Which of these 11 crystals that contain sulfur has a volume per atom of 22.687 Å³, within 0.400 Å³? We'll check them one by one, using r2SCAN in VASP.

Here's the mean atomic mass of each candidate. That part is known already.

```
candidate	structure	mean atomic mass (u)
Ag3AsS4	I-42m	65.85
CaSe4S	Cmcm	64.67
ZrMoS4	Cmmm	52.57
ZrS	rock salt	61.64
Cd3TeSeS	Cm	95.98
ZnSO4	F-43m	26.91
Zn4TeSe2S	Pm	72.39
AgGaS2	P-4m2	60.43
Na2S	Pnma	26.01
Cd4TeSe2S	Pm	95.91
Y4P2S3	P-6m2	57.08
```

Earlier results on crystals that contain sulfur tell us something. Mean atomic masses and volumes per atom mostly rise together there. A higher mean atomic mass points to a larger volume per atom. That guides the search.

For ZrS, the volume per atom is 17.817 Å³. That's our starting point. Too low. So next we want a higher mean atomic mass. That's Cd4TeSe2S, at 95.91 u. It gives 29.451 Å³. A linear estimate from the last two results says: mean atomic mass near 75.99 u. The nearest candidate left is Zn4TeSe2S, with 72.39 u. Result: 23.305 Å³. The straight line through the last two results hits the target near 70.02 u in mean atomic mass. Of the crystals left, Ag3AsS4 is nearest, with 65.85 u. It comes out at 22.680 Å³. So this is the crystal we were looking for.